We want the biaxial strain in the (001) plane at which Si3GeSn2N8 (C2) has a band gap of 1.746 eV, give or take 0.010 eV. The runs below use PBEsol+D3 in SIESTA 5.4.2. Before these calculations, the structures had been relaxed with a different method, PBE. Only the following settings are available for the runs: -1.6, -0.8, 0, +0.8 and +1.6 %.

The run at +0.8 % is the starting point, and it yields 1.629 eV. Too low, but a single run doesn't show the trend. A second run at −0.8 % gives 1.747 eV. That meets the target within the tolerance, and the search ends here.